Our question: at what share of Ta replaced by V does the density of TaNbC2 (C2/m) reach 8.81 g/cm³, within 0.30 g/cm³? We answer it with PBE calculations in CP2K. The available settings are 0, 33.3, 66.7 and 100 %. No values in between can be computed here.

Our starting point is 0 %. There the value is 11.00 g/cm³. We started at the extreme setting. The value was too high. So we can only move in one direction, and 66.7 % comes next. It gives 8.25 g/cm³. Now the target is bracketed. It falls between the values at 0 % and 66.7 %. We run at 33.3 %, in between. The result is 9.64 g/cm³. No setting reaches the target. The target of 8.81 g/cm³ lies between the results for 33.3 % and 66.7 %, which are neighbours, but neither is within the tolerance. The closest is 66.7 %, with 8.25 g/cm³. A straight line between the two results reaches the target at about 53 %.